The question is at which share of Se replaced by Te the lattice parameter a of PbSe (rock salt) reaches 6.25 Å, within 0.02 Å. I approached it with PBEsol calculations in VASP. The available settings are limited to 0, 25, 50, 75 and 100 %, so the answer has to be taken from among these.

At 0 %, the calculation gives 6.11 Å. With the first run at the end of the available range giving a value that is too low, all remaining settings lie on one side of it. Of these, 25 % is tried next and gives 6.20 Å. Drawing a straight line through the two most recent points puts the target near 39 %, so the next run is at 50 %, the closest setting available, and it yields 6.28 Å. Between 25 % and 50 %, two adjacent settings, the result passes the target of 6.25 Å, but neither lies within the tolerance. The search therefore concludes without a match. The nearest result is that of 50 %, at 6.28 Å, and a straight line between the two results suggests the target would be reached at approximately 41 %.